VASP calculations with PBEsol guide the search. The target is a minimum direct gap of 2.45 eV for ScAlIn2O6 (R3), within 0.01 eV. We vary the strain along [1-100] under uniaxial stress. The runs exist for 0, +1, +2 and +3 %, and for no other settings.

At 0 % the calculation gives 2.55 eV. The first run used a setting at one end of the range and gave a value that is too high. Only settings on one side remain. The next run therefore uses +1 %, which gives 2.52 eV.

The linear estimate from the last two runs is about +3.3 %. The nearest setting we can use is +3 %. The result is 2.45 eV. That is close enough to 2.45 eV, and we stop here after three runs.

Read the table from top to bottom to follow the runs as they happened.

| strain (%) | minimum direct gap (eV) |
|---|---|
| 0 | 2.55 |
| 1 | 2.52 |
| 3 | 2.45 |